The question to be answered is at which pressure the density of YSc2InO6 (R32) reaches 5.35 g/cm³, within 0.03 g/cm³. It is answered by calculations with PET-OMat-S in UPET. Calculations can be carried out at the following settings only: 0, 4, 8 and 16 GPa.

First, the calculation is carried out at 0 GPa. The result is 5.07 g/cm³. It is known that pressure raises the density. With the current value too low, the setting is therefore moved to 8 GPa, and 5.34 g/cm³ is obtained. The target of 5.35 g/cm³ is thus met at 8 GPa, where 5.34 g/cm³ is obtained. In all, two runs were needed.